This section seeks the pressure that brings the band gap of Ca2ScNbO6 (P4/mmm) to 1.400 eV within 0.006 eV, using a series of PBEsol calculations in FLEUR. The set of settings at which calculations were possible is limited to 0, 1.5, 3 and 4.5 GPa.

Calculated at 0 GPa, the value is 1.411 eV. A value that is too high at an extreme setting leaves only one direction open. Accordingly, 1.5 GPa was examined next, and it gave 1.383 eV. Between the adjacent settings 0 GPa and 1.5 GPa the result passes the target of 1.400 eV, but neither lies within the tolerance. The nearest result is that of 0 GPa, namely 1.411 eV. By linear interpolation, the target would be reached at about 0.6 GPa.